# Finding the share of Pb replaced by Ba that gives PbF2 (fluorite) the right volume per atom

To settle which share of Pb replaced by Ba yields a volume per atom of 17.69 Å³ for PbF2 (fluorite), within 0.10 Å³, a series of PET-OMAD-S calculations was run in UPET 0.3.1. Because runs can only be performed at 0, 25, 50, 75 and 100 %, the question comes down to choosing among these settings.

Starting at 75 %, the calculation returns 18.89 Å³. Since the value is too high and the direction is not yet known, a second run is made at 50 %. It yields 18.22 Å³. A linear estimate from the last two runs points to roughly 30 %, so the next run uses the nearest available setting, 25 %, and yields 17.70 Å³. This result is close enough to the target of 17.69 Å³, and the search stops.